For BeO (P4_2/mnm), the maximum zone-centre phonon frequency without LO shift should reach 907.0 cm⁻¹, give or take 3.0 cm⁻¹. The setting varied is the biaxial strain in the (110) plane, and each run uses PBEsol in the unnamed code. Runs are available only at the following settings: 0, +1.5, +3 and +4.5 %.

The first calculation is done at 0 % and comes out at 968.1 cm⁻¹. Since the first value, taken at one end of the available settings, was too high, the remaining candidates all lie on a single side. Next comes +1.5 %, and it gives 945.9 cm⁻¹. From a straight line through the two latest results, the target should be reached at roughly +4.1 %. At +4.5 %, the nearest setting available, the result is 909.1 cm⁻¹. This result is close enough to the target of 907.0 cm⁻¹, and the search stops after three runs.